Using PBE in the unnamed code, we calculate the effective hole mass of 8 crystals of space group Imm2 one by one until one reaches 0.34 mₑ, within 0.04 mₑ. For each candidate, the band gap is already known from previous calculations:

| candidate | band gap (eV) |
|---|---|
| Be3CdHgSe5 | 1.160 |
| Ga5AsP4 | 1.216 |
| ZnCd2Se3 | 0.616 |
| CsInBrF2 | 2.941 |
| Mg5Hg2Te6Se | 1.090 |
| Al5AsP4 | 1.460 |
| Hf2SiSnO8 | 2.377 |
| Al2GaAs2P | 1.493 |

For crystals of space group Imm2, previous results suggest a simple guide: where the band gap is larger, the effective hole mass is mostly larger as well. The candidates are picked with this in mind.

1. We begin with Hf2SiSnO8. Its effective hole mass comes out as 1.74 mₑ.
2. Because this is too high, we try ZnCd2Se3, which has a smaller band gap (0.616 eV), and obtain 0.17 mₑ.
3. Because this is too low, we try Mg5Hg2Te6Se, which has a larger band gap (1.090 eV), and obtain 0.49 mₑ.

After three runs, the search ends without a match. The results so far and the rule that guided the search place the wanted crystal at a band gap between 0.616 eV and 1.090 eV, yet none of the untried candidates falls in that range. The closest result was that of Mg5Hg2Te6Se, at 0.49 mₑ.